**Finding the pressure that gives Au (fcc) the wanted density**

Let's find which pressure brings the density of Au (fcc) to 19.66 g/cm³, within 0.03 g/cm³. The calculations use PBEsol in the unnamed plane-wave code. The set of possible runs is limited to -2, -1, 0, 0.3, 1.5, 1.8, 3, 4.2, 5, 7.5, 9, 10, 18, 30, 45 and 60 GPa.

The first run, at 45 GPa, gives 22.61 g/cm³. The value so far is too high. We know that pressure raises the density, so the next setting should lie on the side that corrects this. That points to 4.2 GPa, which gives 19.65 g/cm³. That meets the target of 19.66 g/cm³ within the tolerance. The search took two runs in total.